Problem: at which biaxial strain in the (001) plane does the effective hole mass of Si5GeN8 (Pm) reach 1.09 mₑ, within 0.01 mₑ? We answer this with calculations using PBE in CP2K. Only the settings -1.5, -0.75, 0, +0.75 and +1.5 % are available for the calculations.

The first run is at 0 %. It gives 1.07 mₑ. The result is below the target. To learn which way the value moves, we run at +1.5 %. This gives 1.05 mₑ. The linear estimate is -1.50 %. Of the available settings, -1.5 % is nearest. It yields 1.15 mₑ. The target lies between the results at -1.5 % and 0 %. So we try -0.75 %, which lies between them. It gives 1.09 mₑ. This is within the tolerance. The search ends here.